The aim was to find the share of As replaced by Sb at which the volume per atom of GaAl3As4 (Amm2) reached 24.612 Å³ within 0.300 Å³. This was determined from PBEsol calculations in VASP. The grid of settings comprised 0, 25, 50, 75 and 100 % only.

The first run, at 50 %, gave 25.903 Å³.

As the first result lay above the target and its dependence on the setting was not yet known, the next run was made at 75 %. This gave 27.612 Å³.

A straight line through the last two runs reached the target at about 31 %. The nearest available setting was 25 %, which gave 24.435 Å³.

With this result inside the tolerance, the search ended.

For reference, the runs were collected in the table below, arranged in the sequence in which they were made.

| share replaced (%) | volume per atom (Å³) |
|---|---|
| 50 | 25.903 |
| 75 | 27.612 |
| 25 | 24.435 |